Here the biaxial strain in the (100) plane is varied until the calculated strain normal to the plane of Ga2SbAs (P-4m2) lies within 0.2 % of -0.7 %. All runs use LDA in GPAW. No runs can be made between the listed settings, which are -3, -1.5, +1.5 and +3 %.

The initial run is made at +3 % and returns -1.6 %. The value obtained so far is too low. Because a crystal that is stretched in a plane usually gets thinner across it, the search moves to +1.5 %, which gives -0.8 %. With this, the target of -0.7 % is met within the tolerance, and no further runs are needed.